Task: among 9 crystals of space group P-43m, find one with a density of 2.8 g/cm³ to within 0.1 g/cm³. Candidates are calculated one after another with PBEsol in VASP.

We already have the mean atomic mass for all candidates, listed here:

```
candidate,mean atomic mass (u)
Ga4Sb3As,90
Mg7CdSi4,33
Al4Sb3P,63
Cu4OsN4,56
Al4AsP3,34
SrLiIn3P4,63
In4Sb3P,107
Ga4Sb3P,84
Ca4GeBr4,61
```

Earlier results for crystals of space group P-43m show that those with a higher mean atomic mass mostly have a higher density, which helps pick the next candidate.

Starting with Mg7CdSi4: 2.6 g/cm³.

Too low, so we chose Al4AsP3, with a higher mean atomic mass of 34 u. It gives 2.7 g/cm³.

So this crystal is the one the search was after. Done after two runs.